For SiC (P6_3mc), the biaxial strain in the (0001) plane is varied until the mean nearest-neighbour distance reaches 1.859 Å, within 0.004 Å. Each value comes from MEAM in LAMMPS 22 Jul 2025. Settings available for runs: -3, -1.5, 0, +1.5 and +3 %. Intermediate values are not covered.

The first run, at 0 %, gives 1.886 Å. So far the result is too high. It is known that stretching a crystal usually moves its atoms apart, so -3 % is the next setting to try. It gives 1.848 Å. A straight line through the two latest runs hits the target near -2.1 %, so the next run is at -1.5 %. It gives 1.866 Å. Neither -3 % nor -1.5 % gives a result within the tolerance, although the target 1.859 Å lies between them and no setting lies in between. Of the two, -1.5 % is closer, with 1.866 Å. A linear estimate places the target at about -2.1 %.